Biaxial strain in the (100) plane needed for a given band gap in Ta2O5 (Cmmm)

Search over biaxial strain in the (100) plane for Ta2O5 (Cmmm). Target band gap: 3.459 eV ± 0.007 eV. Method HSE06, program VASP. We can compute at 0, +1.2, +2.4 and +3.6 %, and at no setting in between.

The first calculation, at 0 %, returns 3.605 eV. Too high on the first run, which already used an extreme setting. The search can only continue on the opposite side. +1.2 % gives 3.589 eV. Right direction, not far enough. Next run at +2.4 %: 3.552 eV. Continuing past the last setting, +3.6 % gives 3.463 eV. This result is close enough to 3.459 eV, and the search ends.